At which biaxial strain in the (0001) plane does the density of ZnHgSeS (P3m1) reach 6.33 g/cm³, within 0.02 g/cm³? Calculations with PBE in VASP should answer this. The available settings are -4.5, -3, -1.5 and 0 %, and no others.

The search begins at −3 %, with a result of 6.46 g/cm³. So far the result is too high. We know that stretching a crystal usually lowers its density. That points to −1.5 %, which gives 6.33 g/cm³. Good enough. The search is finished.